One by one, 9 crystals of three elements can be calculated with HSE06@PBE in GPAW. The question is which of them has a minimum direct gap of 6.8 eV, within 0.2 eV. These calculations start from structures that had already been relaxed with PBEsol.

The mean atomic mass of every candidate is already known and listed below.

```
candidate	structure	mean atomic mass (u)
WMoO6	P4/nmm	46.97
YAl3O6	R3	26.58
MgCdSe2	Pmn2_1	73.66
HfSiO4	P2	45.10
KBiF6	P4_2/mcm	45.26
Ag5Cl4F	I4/mmm	70.01
Mg2ZnTe3	I-4m2	82.80
CsKSe	half-Heusler	83.66
BaCdF4	R-3m	54.29
```

Among crystals of three elements, a higher mean atomic mass has mostly gone with a smaller minimum direct gap in earlier results, and the search uses this to pick candidates.

We begin with HfSiO4. Its minimum direct gap comes out as 6.5 eV. The result lies below the target. We move to a crystal with a lower mean atomic mass, YAl3O6 (26.58 u), and get 6.9 eV. That is close enough to the target to end the search, after two runs, with this crystal.